The question is which number of layers gives GaInS2 (R3m) a minimum direct gap of 0.91 eV, with a tolerance of 0.06 eV. PBE+D3(BJ) calculations in VASP settle it. Runs are restricted to 1, 2, 3 and 4 layers, and the search is confined to these settings.

The search begins at 3 layers, with a result of 1.20 eV. That is too high, and one run does not show which way to go, so a second run follows at 1 layer. It gives 2.12 eV.

Since the last step went the wrong way, the next run is at 4 layers, on the opposite side. It gives 0.93 eV. That result is within the tolerance, and the search stops after three runs.